At what biaxial strain in the (10-10) plane does the volume per atom of Si (P6_3/mmc) come to 20.94 Å³, within 0.09 Å³? Calculations with modified Tersoff in LAMMPS 22 Jul 2025 answer this. The computed data cover only the settings -3, -1.5, 0, +1.5 and +3 %.

The first run, at 0 %, gives 20.05 Å³. It is known that stretching a crystal usually gives it more volume. As the value obtained so far is too low, +3 % is chosen next and yields 20.91 Å³. The target of 20.94 Å³ is thus met within the tolerance.